**Step by step: choosing the thickness of a film with (10-11) faces for a wanted minimum direct gap in CaMg2Sb2 (P-3m1)**

For CaMg2Sb2 (P-3m1), we looked for the thickness of a film with (10-11) faces at which the minimum direct gap was 1.155 eV, give or take 0.006 eV. We ran PBE+D3 in VASP at one setting after another. The structures used here came from an earlier relaxation with r2SCAN. We restricted ourselves to 7.1, 10.6, 14.2 and 17.7 Å, because no calculations could be carried out at any other setting.

The first run, at 14.2 Å, gave 1.067 eV. The value was below the target, but a single run did not show the direction to move in. We tried 10.6 Å next and got 1.133 eV. The last step went the right way but not far enough. We moved further, to 7.1 Å, and got 1.152 eV. Since this was close enough to the target of 1.155 eV, no further runs were needed.

The runs described so far are gathered in the following table, in the order in which they were done.

```json
[
  {"thickness (Å)": 14.2, "minimum direct gap (eV)": 1.067},
  {"thickness (Å)": 10.6, "minimum direct gap (eV)": 1.133},
  {"thickness (Å)": 7.1, "minimum direct gap (eV)": 1.152}
]
```